## The share of Se replaced by S that gives Ge2SnTe2Se (P3m1) a chosen mean nearest-neighbour distance

For Ge2SnTe2Se (P3m1), the aim is to locate the share of Se replaced by S at which the mean nearest-neighbour distance equals 2.854 Å within 0.002 Å. The runs below were done with PBE in VASP 6.6.1. For this question the available runs cover 0, 25, 50, 75 and 100 % only.

A first calculation at 75 % returns 2.814 Å. The result is below what is sought. To learn which way the setting should change, a second calculation is done at 50 %, which gives 2.816 Å. The direction is right but the distance too short. At 25 %, further along, the value comes out at 2.826 Å.

The last step went the right way but not far enough, so the next run is at 0 %, further on, and gives 2.855 Å. This result lies within the tolerance, and the search ends. By interpolation, a setting of about 0.9 % would give exactly 2.854 Å.